Using PET-OMAD-S in UPET, we looked for the pressure at which the lattice parameter c of Ta2Si (I4/mcm) equals 4.969 Å to within 0.007 Å. Because runs can only be done at 0, 4, 8, 12 and 16 GPa, the question has to be settled at one of these settings.

The search begins at 0 GPa, where the value is 5.048 Å. Our current value is too high. Physics points the way here: pressure usually shortens the lattice parameters. Following that, we moved to 4 GPa and obtained 5.008 Å.

Drawing a straight line through the last two results puts the target near 7.9 GPa, so we run at 8 GPa, the closest setting available, and get 4.972 Å. This lies within the tolerance of the target, so the search ends here, after three runs.